**Ge2SnN4 (Pm) and the share of Ge replaced by Si needed for a target band gap**

To find where the band gap of Ge2SnN4 (Pm) comes to 3.54 eV, within 0.05 eV, we vary the share of Ge replaced by Si and calculate each setting with HSE06 in the unnamed plane-wave code. The atomic positions and cell shapes are relaxed beforehand with r2SCAN. Each candidate setting must come from this list: 0, 25, 50, 75 and 100 %.

At 50 %, the calculation returns 3.18 eV. The value falls short, but a single point gives no direction. A second run at 75 % yields 3.42 eV. Still short of the target, we push on to 100 %, which returns 3.54 eV. This one is within the tolerance, and the search finishes.

For reference, the table gathers all of these runs in the order they happened.

```
share replaced (%)  band gap (eV)
50                           3.18
75                           3.42
100                          3.54
```